Step by step: matching a target shear modulus among crystals that contain silicon

Among 12 crystals that contain silicon, we look for one whose shear modulus comes to 25.3 GPa, allowing 3.0 GPa either way. We calculate the shear modulus with SevenNet-l3i5 in SevenNet 0.13.0, one crystal at a time.

Here are the candidates together with their volumes per atom, taken from earlier calculations.

```
candidate        structure  volume per atom (Å³)
Hf2SiSnO8            I-4m2                12.192
Ni5SiAs             P4/mmm                12.015
Si7Ge4PbC4            P3m1                16.697
Co2IrSi6             P-3m1                13.633
TaMoSi2Ge2            C2/m                14.938
HfSi4C5                I-4                11.283
NiPt3Si3Ge              Pm                14.979
TaMoSiC                R3m                13.508
PtIrSiGe                Pm                15.759
TaW3Si8               Pmmm                13.944
LiPtSi        half-Heusler                15.667
Mg4Hf2SiGeN8            P1                12.980
```

Among crystals that contain silicon, a larger volume per atom mostly goes together with a lower shear modulus, as earlier results show. This gives us a useful hint for choosing the next candidate.

To begin, we calculate TaMoSi2Ge2 and obtain a shear modulus of 84.3 GPa.

The result is above the target. Moving to a larger volume per atom leads to Si7Ge4PbC4, whose volume per atom is 16.697 Å³. The calculation gives 23.4 GPa.

This falls within the tolerance, so the search is complete after two runs, and this crystal is our answer.